# Band gap of Ge2As2Te5 (P-3m1) as a function of biaxial strain in the (10-10) plane

We seek the biaxial strain in the (10-10) plane at which Ge2As2Te5 (P-3m1) has a band gap of 0.157 eV, to within 0.020 eV. The band gap is calculated with HLE16 using VASP. Before the calculations, each structure was relaxed using r2SCAN+rVV10. Consider only -2.4, -1.6, -0.8 and 0 %, since runs at any other setting are not possible here.

The first run, at 0 %, gives 0.481 eV. The first value is too high, and it was obtained at an end of the range. Only one direction is left. Setting -0.8 % gives 0.394 eV. A linear estimate based on the last two runs gives about -2.98 %. At -2.4 %, the nearest available setting, the result is 0.169 eV. The value is accepted. In total, three runs were made.